Calculations with revPBE+D3(BJ), run in CP2K, are made one candidate at a time to find which of 15 films with (100) faces reaches an ionisation energy of 6.888 eV, within 0.100 eV. The crystal structures had been relaxed with PBEsol before these calculations.

For each candidate, the band gap is already available from earlier calculations.

| candidate | crystal structure | film | band gap (eV) |
|---|---|---|---|
| Ga2O3(100) | C2/m | 11.9 Å | 2.3 |
| Al2O3(100) | C2/m | 5.7 Å | 4.4 |
| K2HgO2(100) | I4/mmm | 7.8 Å | 1.2 |
| Al2Ga2InAs5(100) | I-4m2 | 8.1 Å | 1.0 |
| Mg3H2Cl4(100) | I4/mmm | 10.9 Å | 4.3 |
| Ga2InN3(100) | Cmc2_1 | 5.0 Å | 1.3 |
| La2AlGaO6(100) | I4/m | 5.4 Å | 3.4 |
| AlIn2BN4(100) | I-4 | 11.4 Å | 0.4 |
| AlInBAs3(100) | Imm2 | 3.8 Å | 0.6 |
| Si2GeC(100) | Pmn2_1 | 8.5 Å | 0.4 |
| SiGeO4(100) | Pmn2_1 | 7.0 Å | 1.0 |
| SiSn(100) | Imm2 | 6.3 Å, H-capped | 1.5 |
| AlIn2Cu3O6(100) | C2/m | 21.1 Å | 0.2 |
| MgHg2SeS2(100) | I-4m2 | 8.4 Å | 1.2 |
| ZnGeN2(100) | Pna2_1 | 8.2 Å | 1.2 |

Among films with (100) faces, a larger band gap mostly goes with a higher ionisation energy, according to earlier results. The search uses this to choose the next candidate. The search begins with AlInBAs3(100). Its ionisation energy is 4.437 eV. Too low. A larger band gap should help, so La2AlGaO6(100) (3.4 eV) comes next and yields 5.627 eV. Since the value is too low, we turn to Al2O3(100), with a larger band gap of 4.4 eV. The result is 6.978 eV. With 6.978 eV, Al2O3(100) meets the target, after three runs in all.